Task: find the pressure at which the density of states near the Fermi level of Pd (fcc) reaches 2.11 states/eV per atom, within 0.01 states/eV per atom. We answer this with PBEsol calculations in Quantum ESPRESSO. The available settings are 0, 2, 4, 6 and 8 GPa. No other values can be used.

First we calculate at 0 GPa. This gives 2.13 states/eV per atom. The first run used the setting at one end of the range, and its value is too high. Only settings on one side are left. The next run uses 2 GPa. It gives 2.11 states/eV per atom. We are close enough to 2.11 states/eV per atom now, so we stop. In total we made two runs.